Adjusting the share of Si replaced by In to reach a target lattice parameter c in ZrHfTi2Si4 (Pm)

We look for the share of Si replaced by In at which ZrHfTi2Si4 (Pm) has a lattice parameter c of 6.73 Å. A result within 0.02 Å of this counts as a match. All runs use PBE in VASP. It helps to know from the start that runs are possible only at 0, 6.25, 12.5 and 25 % and at no setting in between.

The search starts at 6.25 %, where the result is 6.79 Å. This is too high. From one run alone we cannot tell which way to move, so a second run is made at 25 %. It gives 7.05 Å. The last two runs define a straight line, and that line reaches the target near 1.9 %. The closest setting on offer is 0 %. It gives 6.74 Å. Because this is within the tolerance, the search is finished after three runs.